For SnO2 (rutile), the biaxial strain in the (001) plane is varied until the calculated in-plane stress equals -5.50 GPa within 0.50 GPa. All runs use r2SCAN in VASP. Calculations are available only at the settings -1.6, -0.8, +0.8 and +1.6 %.

The first run, at -0.8 %, gives -2.69 GPa.

At this stage the value was too high. It is known that more stretching needs more tensile stress. The search therefore turned to -1.6 %, and the result was -5.50 GPa.

That result is within the tolerance, and the search is complete after two runs.